We calculate the volume per atom of 16 crystals that contain oxygen one after another, with r2SCAN+D3(BJ) in the unnamed code, until one lands within 0.5 Å³ of 26.0 Å³. Already known for each candidate is the mean atomic mass, listed here:

<table>
<tr><th>candidate</th><th>mean atomic mass (u)</th></tr>
<tr><td>SiGeO4 (I4_1/a)</td><td>27.5</td></tr>
<tr><td>Sr2SnO4 (Cmce)</td><td>51.1</td></tr>
<tr><td>BaBiAsO6 (P312)</td><td>57.5</td></tr>
<tr><td>SnSb2O4 (R-3m)</td><td>60.9</td></tr>
<tr><td>ScGa3O6 (R3)</td><td>35.0</td></tr>
<tr><td>BaSr3O8 (Immm)</td><td>44.0</td></tr>
<tr><td>HfO2 (CdI2 type)</td><td>70.2</td></tr>
<tr><td>ZnHgSn2O4 (P4/nmm)</td><td>70.9</td></tr>
<tr><td>NbO2 (R3m)</td><td>41.6</td></tr>
<tr><td>Zn3AlInO6 (R3m)</td><td>39.4</td></tr>
<tr><td>YIO (P4/nmm)</td><td>77.3</td></tr>
<tr><td>GaAgO2 (P4/mmm)</td><td>52.4</td></tr>
<tr><td>Al3GaO6 (R-3)</td><td>24.7</td></tr>
<tr><td>Sc2O3 (C2/m)</td><td>27.6</td></tr>
<tr><td>SiCO4 (P-6m2)</td><td>17.3</td></tr>
<tr><td>Zn5CdTe5O (P3m1)</td><td>91.1</td></tr>
</table>

Earlier results for crystals that contain oxygen show a trend: the mean atomic masses and volumes per atom mostly rise together. This trend steers the choice of the next candidate.

For SiCO4, the first candidate, the calculation gives 13.2 Å³. Since the value is too low, we choose YIO, whose mean atomic mass is higher at 77.3 u. Its result is 23.7 Å³. The linear estimate from the last two results is a mean atomic mass of about 90.4 u. The nearest remaining candidate is Zn5CdTe5O, at 91.1 u, which gives 26.3 Å³. This is the crystal sought. The search takes three runs in all.